Finding a suitable density among crystals of space group I4/mmm

Among 10 crystals of space group I4/mmm, we search for one whose density equals 4.8 g/cm³ to within 0.5 g/cm³. Each candidate is calculated in turn with PET-OMAD-S in UPET 0.3.1. The table below lists the mean atomic mass of each candidate, which is already known.

| candidate | mean atomic mass (u) |
|---|---|
| V3Pt4 | 133.3 |
| Ta3Pt4 | 189.0 |
| TaNb2P3 | 76.6 |
| ZrTi3N4 | 36.4 |
| LaCo2Si2 | 62.6 |
| HfPt2 | 189.6 |
| Hf2TiC3 | 73.5 |
| Nb3Pt4 | 151.3 |
| YPd2Si2 | 71.6 |
| NaCuO | 34.2 |

Earlier results for crystals of space group I4/mmm show that those with a higher mean atomic mass mostly have a higher density. This trend guides the choice among the candidates.

We begin with V3Pt4, for which the calculation gives 15.5 g/cm³. Since the value is too high, we move to a crystal with a lower mean atomic mass, namely NaCuO at 34.2 u. Its result is 3.8 g/cm³. Fitting a straight line to the last two results places the target at a mean atomic mass of about 42.7 u. Among those left, ZrTi3N4 with 36.4 u comes closest, and the calculation returns 6.0 g/cm³. After three runs, the search closes without finding the crystal it was looking for. Judging from the results and the guiding rule, that crystal should have a mean atomic mass somewhere between 34.2 u and 36.4 u, yet no remaining candidate lies in this interval. The nearest value obtained was 3.8 g/cm³, for NaCuO.